The question is simple to state: what thickness of a film with (100) faces gives MgGeO3 (C2/m) a band gap of 1.978 eV, to within 0.010 eV? Calculations with PBEsol in GPAW provide the answer. For this question, I am limited to 5.3, 10.7, 16 and 21.3 Å.

At 21.3 Å the calculation gives 2.096 eV. At the extreme setting I started from, the result was too high. With just one direction left open, 16 Å is next, and it gives 2.062 eV. The last step went the right way but not far enough, so I go further, to 10.7 Å. It gives 1.985 eV. With this I have reached 1.978 eV within the tolerance, after three runs in all.

I collect every run described above in the following table, in the order in which they were made.

| thickness (Å) | band gap (eV) |
|---|---|
| 21.3 | 2.096 |
| 16 | 2.062 |
| 10.7 | 1.985 |